Goal: find which of 16 crystals that contain oxygen has a volume per atom of 15.9 Å³, within 0.2 Å³. Candidates are calculated one at a time with PBE in VASP. Each candidate's mean atomic mass is known beforehand:

```
candidate	structure	mean atomic mass (u)
PbGeO3	R32	65.6
BaTiAl2O6	P4/mmm	33.5
RbSrLaTeO6	F-43m	53.6
Cd2SnO4	spinel	58.2
Bi2O3	P-3m1	93.2
VInO4	Cmcm	38.3
LiAlAs2O7	C2	26.9
LuTaO4	C2/m	70.0
KNiP3O9	R3	23.9
Sr2TiNbO6	I4/m	41.2
LiLaRu2O6	P4/mmm	44.4
HfCdCu2O4	C2/m	60.2
LiSbO2	Pmma	40.2
TiCr3O6	R3	30.0
LaNbSi2O8	I-4m2	34.7
HfTi3S4O4	Cmmm	42.9
```

Among crystals that contain oxygen, a higher mean atomic mass has mostly gone with a larger volume per atom in earlier results, and the choice follows this.

The first calculation, for LaNbSi2O8, gives 12.1 Å³. This is too low, so next is a crystal with a higher mean atomic mass: LuTaO4, with 70.0 u. It gives 15.2 Å³. Since the value is too low, we pick Bi2O3, whose mean atomic mass is higher at 93.2 u. The result is 15.8 Å³. Bi2O3 gives 15.8 Å³, which meets the target of 15.9 Å³. Total: three runs.